We look for the biaxial strain in the (100) plane that brings the mean nearest-neighbour distance of TiMoH (Cm) to 1.854 Å, with a tolerance of 0.001 Å, using MACE-MPA-0 calculations in MACE 0.3.16. Calculations are possible at -2.4, -1.6, -0.8 and 0 %, but not at any setting in between.

The first run, at -1.6 %, gives 1.845 Å. The current value is too low, and stretching a crystal usually moves its atoms apart. This points towards -0.8 %, where the result is 1.849 Å.

A straight line through the last two runs reaches the target at about +0.20 %. The nearest available setting is 0 %, which gives 1.853 Å. As this falls within the tolerance, we stop the search, having made three runs in total.